At which thickness of a film with (110) faces does the surface energy of Nb (bcc) reach 1.893 J/m², within 0.003 J/m²? I answer this with SevenNet-l3i5 calculations in SevenNet. The settings I can compute are limited to 4.6, 9.2, 13.9 and 18.5 Å.

I start at 4.6 Å and obtain 1.885 J/m².

My first run used the setting at one end of the range, and its result came out too low. That leaves only settings on one side, so I ran 9.2 Å next, which gives 1.893 J/m².

It matches the target of 1.893 J/m² within the tolerance. Search complete.